We look for the biaxial strain in the (100) plane at which AlGaIn2O6 (Cm) has a density of 5.936 g/cm³ (to within 0.005 g/cm³), using MACE-MPA-0+D3(BJ) in MACE. Runs can be performed at -0.5, 0, +0.5 and +1 %, but not at any intermediate setting.

We start at −0.5 %, which gives 5.969 g/cm³. Given that stretching a crystal usually lowers its density, we step from a result that is too high to +0.5 %. There we find 5.907 g/cm³. A linear estimate from the last two results points to about +0.03 %, so we run at 0 % and obtain 5.938 g/cm³. That result meets the target of 5.936 g/cm³ within the tolerance, and we stop after three runs.

For reference, all of these runs are collected below in the order they were carried out.

| strain (%) | density (g/cm³) |
|---|---|
| −0.5 | 5.969 |
| 0.5 | 5.907 |
| 0 | 5.938 |